# Finding the strain along [001] under uniaxial stress at which GaP (zinc blende) reaches a target mean nearest-neighbour distance

The aim of this search is to find the strain along [001] under uniaxial stress at which the mean nearest-neighbour distance of GaP (zinc blende) reaches 2.402 Å, within 0.001 Å. Each setting is checked by a calculation with PET-OMat-S in UPET 0.3.1. No runs can be made between the listed settings, which are 0, +1.5, +3 and +4.5 %.

The first run, at +1.5 %, gives 2.390 Å.

It is known that stretching a crystal usually moves its atoms apart. With the value so far too low, the workflow continues on the side this indicates and calculates +4.5 %, which yields 2.402 Å.

The result is within the tolerance, so the workflow accepts it and stops the search.